Search over biaxial strain in the (0001) plane for a target strain normal to the plane in Zr4VC5 (R-3m)

At which biaxial strain in the (0001) plane does the strain normal to the plane of Zr4VC5 (R-3m) come to 0.81 %, to within 0.08 %? Calculations with PET-MAD-S 1.6 in UPET are used to answer this. Calculations are available only at the following settings: -1.5, -0.75, +0.75 and +1.5 %.

The search begins at +0.75 %, where the result is -0.38 %.
So far the result is too low. It is known that a crystal that is stretched in a plane usually gets thinner across it. The search therefore moves to -0.75 %, which yields 0.40 %.
Linear estimation from the two latest results suggests a setting of about -1.54 %. The nearest one available, -1.5 %, returns 0.83 %.
The result is within the tolerance, so no further run is needed. In total, three runs were made.

The table that follows gathers all of the runs described above, in their original order.

```
strain (%)  normal strain (%)
0.75                    -0.38
-0.75                    0.40
-1.5                     0.83
```